We sought the biaxial strain in the (001) plane at which the static permittivity of HfSnO4 (Cmmm) reaches 17.87, within 0.09, using PBEsol calculations in VASP. No setting other than 0, +1, +2 and +3 % is accessible to the calculations.

The starting point was 0 %, which gave 16.95. At the end of the range, the first run fell short of the target. This leaves only settings on one side as candidates. We therefore turn to +2 %. It gives 17.82. This meets the tolerance. In total, the search required two runs.